The biaxial strain in the (001) plane at which ZrTiSi2Ge2 (C2) attains a chosen density

Using VASP 6.6.1 with PBEsol, we looked for the biaxial strain in the (001) plane at which ZrTiSi2Ge2 (C2) attains a density of 5.66 g/cm³, accepting results within 0.01 g/cm³. Runs are available at 0, +1, +2 and +3 % and at no other settings.

At 0 %, the starting point, the result is 5.94 g/cm³. The value so far is too high. Since stretching a crystal usually lowers its density, the next run moved to +1 %, which gave 5.85 g/cm³. The linear estimate based on the last two runs is about +3.1 %. Running at +3 %, the nearest setting on offer, gives 5.66 g/cm³. The result falls within the tolerance, so this setting is the one we keep.